## Selection from crystals that contain arsenic by band gap

The question was which of 8 crystals that contain arsenic has a band gap of 1.316 eV, within 0.040 eV. The band gap was calculated with mBJ in VASP, for one candidate at a time. The calculations were done on structures that had previously been relaxed with PBE.

The following table lists the mean atomic mass of each candidate, as already known:

<table>
<tr><th>candidate</th><th>structure</th><th>mean atomic mass (u)</th></tr>
<tr><td>Al2InAs2P</td><td>Imm2</td><td>58.3</td></tr>
<tr><td>B4SbAs2P</td><td>P-42m</td><td>43.2</td></tr>
<tr><td>Al4SbAs2P</td><td>P-42m</td><td>51.3</td></tr>
<tr><td>Ga4SbAs2P</td><td>P-42m</td><td>72.7</td></tr>
<tr><td>In4SbAs2P</td><td>P-42m</td><td>95.2</td></tr>
<tr><td>Sr4As2O</td><td>I4/mmm</td><td>73.8</td></tr>
<tr><td>In3AsP2</td><td>C222</td><td>80.2</td></tr>
<tr><td>GaAsO4</td><td>P3_121</td><td>34.8</td></tr>
</table>

Earlier results for crystals that contain arsenic show that those with a higher mean atomic mass mostly have a smaller band gap, and this was used to guide the choice of candidates.

The first calculation was done for B4SbAs2P and gave a band gap of 1.443 eV. To bring the result down, Al4SbAs2P was taken next, as its mean atomic mass of 51.3 u is higher. It gave 1.324 eV. The target of 1.316 eV is met within the tolerance, so this crystal is the one that was sought.